Using TPSS in VASP, I search for the biaxial strain in the (111) plane at which the mean nearest-neighbour distance of CdS (zinc blende) equals 2.5498 Å, within 0.0030 Å. I can only run the calculation at the following settings: -3, -1.5, 0, +1.5 and +3 %.

The first run, at 0 %, gives 2.5713 Å. My result is too high at this point. Since stretching a crystal usually moves its atoms apart, the next setting should be −1.5 %. It gives 2.5556 Å. The last step went the right way but not far enough, so I go further, to −3 %. It gives 2.5425 Å. The search ends without a match. −3 % and −1.5 % are neighbouring settings whose results bracket 2.5498 Å, yet both miss the tolerance. I report −1.5 % as the closest, at 2.5556 Å, and a linear interpolation puts the target near −2.2 %.